Using MACE-MPA-0 in MACE, we look for the shear strain between [010] and [001] that brings the mean nearest-neighbour distance of In4BiSb3 (Pmm2) to 2.859 Å, within 0.001 Å. Calculations are available at 0, +1.5, +3 and +4.5 % and at no other settings.

A first calculation at 0 % yields 2.872 Å. The first run was made at an extreme setting, and the result was above the target. This leaves settings on one side only. We therefore try +1.5 % next and obtain 2.868 Å. The last two runs define a straight line, which crosses the target at about +4.9 %. At +4.5 %, the nearest available setting, the result is 2.859 Å. With this result close enough to 2.859 Å, the search ends after three runs.